The biaxial strain in the (001) plane is varied until the strain normal to the plane of MnCo2Si (Heusler), calculated with PBEsol in Quantum ESPRESSO 7.5, lies within 0.300 % of 2.880 %. The choice is limited to -2.4, -1.2, +1.2 and +2.4 %, since runs are possible only there.

The first run, at +2.4 %, gives -2.461 %.

+1.2 % comes next and gives -1.279 %. It was chosen because the value so far is too low and a crystal that is stretched in a plane usually gets thinner across it.

By a straight line through the last two points the target lies at about -3.0 %. The run at -2.4 %, nearest to it, gives 2.970 %.

That is close enough to 2.880 %. The search needed three runs in all.